# Screening crystals with the Heusler structure that contain gold for a target maximum zone-centre phonon frequency without LO shift

This example shows how to search 17 crystals with the Heusler structure that contain gold for a maximum zone-centre phonon frequency without LO shift of 278.22 cm⁻¹, to within 5.00 cm⁻¹, by calculating the maximum zone-centre phonon frequency without LO shift of one candidate at a time with MACE-MPA-0 in MACE.

The mean atomic mass is already known for all the candidates. It is listed below.

```
candidate	mean atomic mass (u)
TiNi2Au	90.6
Zn2NiAu	96.6
InAg2Au	131.9
Ga2AgAu	111.1
AlCu2Au	87.8
YTlAu2	171.8
YInAu2	149.4
CuAu2Sn	144.0
LiGa2Au	85.8
ScGa2Au	95.3
AgAuHg2	176.5
Au2PdSn	154.8
Ni2AuGe	96.7
Ni2AuPb	130.4
Mg2AgAu	88.4
Ca2AuAs	88.0
AgAuPb2	179.8
```

We can use earlier results for crystals with the Heusler structure that contain gold here: those with a higher mean atomic mass mostly have a lower maximum zone-centre phonon frequency without LO shift, so this guides the choice.

Our first calculation is for ScGa2Au, and it gives 172.56 cm⁻¹. That falls short of the target, so we choose a candidate with a lower mean atomic mass, namely AlCu2Au at 87.8 u. The calculation gives 230.59 cm⁻¹. We are below the target, so we go to LiGa2Au, whose mean atomic mass is lower at 85.8 u. This gives 275.62 cm⁻¹. The result is near enough to 278.22 cm⁻¹, and this crystal is the one we wanted.